For AlAs (zinc blende), we look for the strain along [001] under uniaxial stress at which the transverse strain comes to 0.44 % within 0.06 %. All runs use PBEsol and are done in VASP. Runs can be done at -1.6, -0.8, +0.8 and +1.6 %, but not at any setting in between or beyond.

At −1.6 %, the first result is 0.55 %. Physics helps here: a crystal that is stretched in one direction usually shrinks across it. As the current value is too high, we move to +0.8 %. The result is −0.27 %. Since the results at −1.6 % and +0.8 % bracket the target, we try −0.8 %, which lies between them, and get 0.27 %. Between −1.6 % and −0.8 %, two neighbouring settings, the result crosses the target of 0.44 %, yet neither result is close enough to count. The best we can offer is −1.6 %, which gives 0.55 %. Linear interpolation places the target near −1.29 %.